Using PBE+D4 in CP2K, runs on S (P3_121) are made at several values of share of S replaced by Se until the density comes to 4.90 g/cm³, within 0.20 g/cm³. Only the settings 0, 33.3, 66.7 and 100 % were available for the calculations.

Starting at 33.3 %, the calculation yielded 3.43 g/cm³. As the value is too low and the direction is not yet known, a second point was calculated at 66.7 %. The result was 4.47 g/cm³.

The target was approached but not reached. The next run was therefore made further along, at 100 %, and it gave 5.40 g/cm³. No available setting gives a result within the tolerance. The two settings on either side of the target of 4.90 g/cm³ are 66.7 % and 100 %, and the closer of them is 66.7 %, which gave 4.47 g/cm³. Linear interpolation between their results indicates a setting of about 82 %.